Dependence of the density of CdSnO3 (C2/m) on biaxial strain in the (001) plane

The aim is to find the biaxial strain in the (001) plane at which CdSnO3 (C2/m) has a density of 6.59 g/cm³ within 0.01 g/cm³, using MACE-MPA-0 calculations in MACE. Runs are available only at -3.6, -2.4, -1.2 and 0 %.

At −1.2 %, the starting point, the result is 6.46 g/cm³. The current value is too low, and stretching a crystal usually lowers its density. This points to −2.4 % as the next setting. It gives 6.53 g/cm³. A straight line through the last two runs reaches the target at about −3.4 %. The nearest available setting, −3.6 %, gives 6.59 g/cm³. With 6.59 g/cm³ at −3.6 %, the target of 6.59 g/cm³ is reached after three runs.